Here we have 13 films that contain aluminium. We want one whose ionisation energy is 5.20 eV, give or take 0.08 eV. The runs use PBE in VASP, one candidate at a time. The band gap of every candidate is known from earlier calculations. Here they are.

<table>
<tr><th>candidate</th><th>crystal structure</th><th>film</th><th>band gap (eV)</th></tr>
<tr><td>Al4GeO8(001)</td><td>C2/m</td><td>22.8 Å</td><td>1.95</td></tr>
<tr><td>Al2Ga3As3P2(100)</td><td>Imm2</td><td>4.0 Å</td><td>1.88</td></tr>
<tr><td>AlGaInSb3(11-20)</td><td>P3m1</td><td>6.7 Å</td><td>0.21</td></tr>
<tr><td>AlGaPN(11-20)</td><td>P3m1</td><td>5.2 Å</td><td>1.30</td></tr>
<tr><td>Al5In2N7(0001)</td><td>–</td><td>15 Å, In at the surface</td><td>0.35</td></tr>
<tr><td>Al4As3F3(010)</td><td>Cm</td><td>5.9 Å</td><td>1.15</td></tr>
<tr><td>AlGa3BP5(100)</td><td>–</td><td>9 Å, B at the surface</td><td>0.88</td></tr>
<tr><td>AlGaAsN(11-20)</td><td>R3m</td><td>5.3 Å</td><td>0.57</td></tr>
<tr><td>Al4SbAs2P(11-20)</td><td>P3m1</td><td>6.1 Å</td><td>0.68</td></tr>
<tr><td>AlB2N3(100)</td><td>Imm2</td><td>4.1 Å</td><td>1.22</td></tr>
<tr><td>AlInP2(11-20)</td><td>R3m</td><td>6.1 Å</td><td>0.67</td></tr>
<tr><td>AlGaIn3Sb3N2(010)</td><td>Cm</td><td>6.0 Å</td><td>0.24</td></tr>
<tr><td>RbAlF4(100)</td><td>P4/mbm</td><td>5.2 Å</td><td>5.77</td></tr>
</table>

Earlier results hold a useful hint for films that contain aluminium. Those with a larger band gap tend to have a higher ionisation energy. So the band gap guides the search. We begin with RbAlF4(100) and obtain 7.43 eV. This is too high. So we pick a crystal with a smaller band gap: Al4GeO8(001), with 1.95 eV. It gives 6.58 eV. Too high. We need a smaller band gap, so we take AlGaIn3Sb3N2(010) (0.24 eV). It gives 4.60 eV. Linear estimate puts the band gap at about 0.76 eV, so Al4SbAs2P(11-20) (0.68 eV) is next. It gives 5.16 eV. With this crystal the search is complete.